We want the thickness of a film with (11-20) faces at which GaInP2 (R3m) has a mean nearest-neighbour distance of 2.340 Å, give or take 0.002 Å. The runs below use r2SCAN in VASP. The settings available are 4, 6, 8 and 10 Å. No other values can be run.

The first run, at 6 Å, gives 2.385 Å. Too high, but a single run doesn't show the trend. A second run at 8 Å gives 2.386 Å. The result moved away from the target, so I went the other way, to 4 Å, which gives 2.341 Å. That meets the target within the tolerance, and the search ends here.